Which of these 12 crystals that contain sulfur has a minimum direct gap of 2.81 eV, within 0.10 eV? To answer that, the candidates were calculated one at a time with DD-r2SCANH in VASP. The crystal structures themselves had been relaxed beforehand with a different method, HSE06+D3.

Before starting, we already had the mean atomic mass for all candidates, given in the following table.

| candidate | mean atomic mass (u) |
|---|---|
| CS2 (Pnma) | 25.4 |
| MoS2 (R3m) | 53.4 |
| Mg2Ga2Te2S3 (P-3m1) | 59.9 |
| CS2 (Cmce) | 25.4 |
| H2C7S6 (P-1) | 18.6 |
| Mg2Al2Te2S3 (P-3m1) | 50.4 |
| HgS (P3_221) | 116.3 |
| CS2 (P4_2/mnm) | 25.4 |
| H5C5SN3 (P-1) | 9.9 |
| CS2 (Pa-3) | 25.4 |
| Bi2S2O (P4/nmm) | 99.6 |
| SnS2 (P6_3mc) | 60.9 |

A helpful pattern from earlier work on crystals that contain sulfur is that those with a higher mean atomic mass mostly have a smaller minimum direct gap. We can use that to decide which candidate to try. For the first run I took CS2 (Pa-3), and the result is 6.26 eV. That is too high, so the next candidate should have a higher mean atomic mass: HgS, with a mean atomic mass of 116.3 u. It gives 2.77 eV. This crystal is the answer, since its result is within the tolerance of the target.